# Determination of the share of Al replaced by Ga at which Al4PN3 (Pm) attains a prescribed lattice parameter b

The share of Al replaced by Ga at which the lattice parameter b of Al4PN3 (Pm) attains 3.345 Å, to within 0.003 Å, is to be determined. For this purpose, calculations are carried out with r2SCAN using VASP. The settings open to calculation are restricted to 0, 25, 50, 75 and 100 %.

At 25 %, the first run yields 3.297 Å. The value obtained is too low. To establish which way to go, a further run is carried out at 50 %, which yields 3.315 Å. If the last two runs are joined by a straight line, the target is reached at about 92 %. The nearest setting that can be used is 100 %, where the value is 3.345 Å. The deviation from the target of 3.345 Å is within the tolerance, so the search stops here, after three runs in all.